**Selecting among crystals that contain silicon by mean nearest-neighbour distance**

The task is to find which of 12 crystals that contain silicon has a mean nearest-neighbour distance of 2.64 Å, within 0.04 Å. The mean nearest-neighbour distance is computed with MACE-MPA-0 in MACE 0.3.16, one candidate at a time.

For each candidate the mean atomic mass is known in advance. The values are as follows.

```
candidate     structure  mean atomic mass (u)
LiZrSiAs         P4/nmm                  50.3
BaAlCdSi2          P3m1                  66.6
CaMn2Si4O12          C2                  23.9
Mg2SiO4          P6_3mc                  20.1
NbW2Si6            C222                  69.9
SiSn             P6_3mc                  73.4
Al2Si         CdI2 type                  27.3
Si2SnO6              C2                  30.1
WSiGeO6              P2                  42.3
ZnAg2SiSe2S2         C2                  66.4
SiO2               Fddd                  20.0
SiO2                R32                  20.0
```

Among crystals that contain silicon, a higher mean atomic mass has mostly gone with a larger mean nearest-neighbour distance in earlier results, and this guides which candidate to try next.

First up is BaAlCdSi2, with a calculated mean nearest-neighbour distance of 2.75 Å. Since the value is too high, the next choice is LiZrSiAs, whose mean atomic mass of 50.3 u is lower. It yields 2.62 Å. This crystal meets the target of 2.64 Å within the tolerance, so it is the one we were looking for, found after two runs.